We search for the biaxial strain in the (10-10) plane that gives ZnO (wurtzite) a density of 5.644 g/cm³ within 0.008 g/cm³. The density is calculated with PBEsol in VASP. Only the settings -0.8, 0, +0.8 and +1.6 % are available for calculation.

At 0 %, the first run yields 5.698 g/cm³. The search has so far given a value that is too high. We used the fact that stretching a crystal usually lowers its density to choose the next setting. That setting is +1.6 %. The result is 5.622 g/cm³. A straight line through the last two runs reaches the target at about +1.14 %. The nearest available setting is +0.8 %, which gives 5.660 g/cm³. The results for +0.8 % and +1.6 % lie on either side of the target of 5.644 g/cm³. These two settings are neighbours in the available set. Both results miss the tolerance. The nearer one belongs to +0.8 % and equals 5.660 g/cm³. The target would be reached at about +1.14 % on a straight line between them.